Goal: among 8 crystals of space group Fd-3m, find one with a maximum zone-centre phonon frequency without LO shift of 332.55 cm⁻¹ within 40.00 cm⁻¹. Each candidate is calculated in turn with PBEsol using Quantum ESPRESSO. Known values of the mean nearest-neighbour distance, from earlier calculations, for each candidate:

```
candidate  mean nearest-neighbour distance (Å)
CsAlO2                                   2.160
KAlO2                                    2.131
SiO2                                     1.610
CO2                                      1.368
RbAlO2                                   2.141
MgZn                                     2.810
AlTlO2                                   2.129
MgCd                                     2.992
```

Earlier results for crystals of space group Fd-3m show that those with a larger mean nearest-neighbour distance mostly have a lower maximum zone-centre phonon frequency without LO shift. This guides the choice. A first calculation, for SiO2, returns 1190.70 cm⁻¹. That is too high, so a crystal with a larger mean nearest-neighbour distance is next: MgZn, whose mean nearest-neighbour distance is 2.810 Å. It gives 277.90 cm⁻¹. Below target, so the search moves to a smaller mean nearest-neighbour distance: CsAlO2 at 2.160 Å gives 903.38 cm⁻¹. Outcome: no crystal found. The results and the guiding rule point to a mean nearest-neighbour distance between 2.160 Å and 2.810 Å for the wanted crystal, with 332.55 cm⁻¹ as the aim, yet no untried candidate lies in that interval. Runs made: three runs. Closest result: 277.90 cm⁻¹, for MgZn.